## Finding the thickness of a film with (110) faces that gives InAgSe2 (I-42d) a chosen electron affinity

This section looks for the thickness of a film with (110) faces at which the electron affinity of InAgSe2 (I-42d) comes to 4.517 eV (to within 0.030 eV). The calculations use HSEsol in the unnamed code. The crystal structures had been relaxed beforehand with another method, r2SCAN. Only the settings 6.6, 8.8, 10.9 and 13.1 Å are available for calculation.

A first calculation at 8.8 Å yields 4.376 eV. Too low, then. Since one run alone does not indicate the direction, we make a second at 10.9 Å and obtain 4.497 eV. This is within the tolerance of the target, and the search is complete.